The work function should be 4.93 eV, within 0.05 eV. Candidates: 9 films that contain silicon, calculated in turn with PBEsol in VASP 6.6.1. Earlier calculations give the mean nearest-neighbour distance of each candidate:

```
candidate,crystal structure,film,mean nearest-neighbour distance (Å)
CoSi2(111),fluorite,6.1 Å,2.28
Si2GeSn(010),Cm,7.7 Å,2.50
NiPtSi(110),half-Heusler,7.8 Å,2.34
Mn2RuSi(110),F-43m,4.0 Å,2.42
Cd3Au3Si2Sn4(10-10),–,"12 Å, Si at the surface",2.72
HfTa2Pt2Si4(001),–,"13 Å, Pt at the surface",2.60
NiPdSiGe(100),Pmn2_1,5.2 Å,2.31
LaTiSi2(100),Pmn2_1,9.3 Å,2.59
TiMoSi2(100),Imm2,6.2 Å,2.50
```

In earlier results for films that contain silicon, mean nearest-neighbour distance and work function mostly move in opposite directions: a larger mean nearest-neighbour distance goes with a smaller work function. The next candidate is chosen on that basis.

Cd3Au3Si2Sn4(10-10) is calculated first and gives 4.48 eV.

Below target. Next is HfTa2Pt2Si4(001), with a smaller mean nearest-neighbour distance of 2.60 Å: 4.93 eV.

HfTa2Pt2Si4(001) is within tolerance (4.93 eV). Total: two runs.